The task is to pick from 13 crystals of space group P6_3/mmc the one whose maximum zone-centre phonon frequency without LO shift is 246.1 cm⁻¹, to within 20.0 cm⁻¹. Each candidate in turn is calculated with MACE-MPA-0, using MACE 0.3.16.

Earlier calculations give the bulk modulus of each candidate:

| candidate | bulk modulus (GPa) |
|---|---|
| Hf3AlC2 | 176 |
| NdAlAu | 71 |
| Nb2RuC | 222 |
| InCuO2 | 109 |
| TaC | 284 |
| YN | 104 |
| AlInCu2O5 | 147 |
| AlInO3 | 179 |
| Hf4Al3C6 | 236 |
| LiGaC | 76 |
| In2Cd2O5 | 117 |
| SrSnPb | 30 |
| Li9Pb4 | 24 |

Earlier results on crystals of space group P6_3/mmc show bulk modulus and maximum zone-centre phonon frequency without LO shift rising together in most cases. So a higher bulk modulus points to a higher maximum zone-centre phonon frequency without LO shift.

The first candidate is SrSnPb. Its maximum zone-centre phonon frequency without LO shift comes out as 124.3 cm⁻¹.

The value is too low. Next comes LiGaC, whose bulk modulus is higher, at 76 GPa. It gives 600.8 cm⁻¹.

That is too high. So we take a crystal with a lower bulk modulus: NdAlAu, at 71 GPa. It gives 256.5 cm⁻¹.

This crystal fits. No further candidate is needed.